The question is which biaxial strain in the (0001) plane gives Zr3Ta4C7 (R3m) a mean nearest-neighbour distance of 2.258 Å, within a tolerance of 0.003 Å. Each step is a calculation with r2SCAN, carried out in VASP. Runs are available at -4.5, -3, -1.5 and 0 % and at no other settings.

A first calculation at −1.5 % yields 2.249 Å. So far the result is too low. Physics offers a guide here: stretching a crystal usually moves its atoms apart. Following that hint, the next run uses 0 % and yields 2.265 Å. The search closes without a match. The target of 2.258 Å lies between the results for −1.5 % and 0 %, two adjacent settings, but both miss by more than the tolerance allows. Of the pair, 0 % comes nearest with 2.265 Å. Interpolating linearly between them puts the target at about −0.7 %.